### Adjusting biaxial strain in the (11-20) plane to reach a chosen in-plane stress in CsClO3 (R3m)

Which biaxial strain in the (11-20) plane brings the in-plane stress of CsClO3 (R3m) to 0.13 GPa, within 0.03 GPa? Calculations with PET-OMat-S, done in UPET 0.3.1, settle this. The available settings are -1.5, -0.75, +0.75 and +1.5 %. No other setting can be run.

The search starts at -0.75 %. The result is -0.17 GPa. The value so far is too low. Since more stretching needs more tensile stress, the next setting is +1.5 %. It gives 0.28 GPa.

From the last two runs, a straight line puts the target at about +0.75 %. At +0.75 %, the closest setting, the run gives 0.15 GPa. This matches 0.13 GPa within the tolerance. The search stops after three runs.